We want the biaxial strain in the (0001) plane at which the volume per atom of LaGaO3 (R-3c) comes to 12.379 Å³, give or take 0.030 Å³, and we are finding it with PBE in the unnamed plane-wave code. Runs are only possible at -1.2, 0, +1.2 and +2.4 %.

At -1.2 %, the starting point, the result is 11.969 Å³. Our current value is too low, and stretching a crystal usually gives it more volume. That tells us which side to search, so the next setting was +1.2 %, giving 12.365 Å³. That is within the tolerance, so the search ends here after two runs.